The task is to determine the biaxial strain in the (110) plane at which the mean nearest-neighbour distance of SmGa2Pd2 (I4/mmm) reaches 2.6032 Å, within 0.0010 Å. This is addressed by calculations with LDA in VASP 6.6.1. Calculations are available only at the following settings: -2, -1, 0, +1 and +2 %.

The starting point is -2 %. The result there is 2.5928 Å. The value so far is too low. Since stretching a crystal usually moves its atoms apart, the next run uses -1 %, which gives 2.6028 Å. This is within the tolerance of the target, and the search ends.